This search looks for the biaxial strain in the (11-20) plane that brings the volume per atom of GaN (wurtzite) to 11.255 Å³, to within 0.020 Å³, using PBEsol calculations in Quantum ESPRESSO 7.5. Runs are available only at the following settings: -1.6, -0.8, 0, +0.8 and +1.6 %.

The first run, at -1.6 %, gives 11.135 Å³. The result is too low, and because stretching a crystal usually gives it more volume, the search moves to 0 %. This run gives 11.373 Å³. The last two runs define a straight line that meets the target at about -0.79 %. The nearest possible setting, -0.8 %, yields 11.252 Å³. That lies within the tolerance, which ends the search.

The complete sequence of runs, as performed, is given in the table that follows.

```
strain (%)  volume per atom (Å³)
-1.6                      11.135
0                         11.373
-0.8                      11.252
```